Using PBE+D3(BJ) in VASP 6.6.1, we vary the pressure for SnO (Cmc2_1) until its density comes to 6.689 g/cm³, within 0.040 g/cm³. Only the settings 0, 1.5, 3 and 6 GPa are available for runs.

At 0 GPa, the first result is 6.388 g/cm³. Our value is too low. It is known that pressure raises the density. Following that, we try 3 GPa and obtain 6.949 g/cm³.

From the last two runs, a linear estimate places the target at about 1.6 GPa. At 1.5 GPa, the nearest available setting, we obtain 6.702 g/cm³. That is close enough to the target of 6.689 g/cm³, and the search stops.